The aim is to find the share of Y replaced by Zr that brings the density of YB2 (P6/mmm) to 6.1 g/cm³ within 0.1 g/cm³, using PBE calculations performed in Quantum ESPRESSO. The available runs are restricted to the settings 0, 25, 50, 75 and 100 %.

At 25 %, the first run yields 5.3 g/cm³. The result lies below the target. To establish the direction, a second calculation is carried out at 50 %, which yields 5.6 g/cm³. A linear estimate from the last two runs places the target near 92 %. The closest setting available, 100 %, yields 6.1 g/cm³. With this result the target of 6.1 g/cm³ is met within the tolerance, and the search ends.